### Selecting from crystals of space group P3m1 by minimum optical phonon frequency

The question here is which of 11 crystals of space group P3m1 has a minimum optical phonon frequency of 101.43 cm⁻¹, within 5.00 cm⁻¹. The minimum optical phonon frequency is calculated for one candidate at a time with PBEsol in VASP.

The following table gives the bulk modulus of the candidates, taken from calculations made earlier.

```
candidate   bulk modulus (GPa)
InAuPdSn                   106
Ga6Sb3AsP2                  62
Be3Cd3Se5S                  62
Al2PN                      117
Ag2ICl                      34
TiSi3C4                    204
Al4SbAs3                    66
SrAlSnH                     44
CdHgS2                      61
LuAlP2                      68
NbVCO                      267
```

For crystals of space group P3m1, a higher bulk modulus has mostly been found together with a higher minimum optical phonon frequency in earlier results. The search uses this to decide which candidate to calculate next.

Beginning with LuAlP2, the workflow obtains a minimum optical phonon frequency of 53.46 cm⁻¹. The result falls short of the target, so the search moves to Al2PN, whose bulk modulus of 117 GPa is higher. It gives 145.26 cm⁻¹. A straight line through the last two results puts the target at a bulk modulus of about 94 GPa. Of the remaining candidates, InAuPdSn comes closest with 106 GPa, and it gives 83.62 cm⁻¹. After three runs, the workflow stops without a crystal that meets the target of 101.43 cm⁻¹. The results and the search rule both point to a bulk modulus between 106 GPa and 117 GPa, but no candidate left untried lies there. Of the crystals computed, InAuPdSn came nearest, with 83.62 cm⁻¹.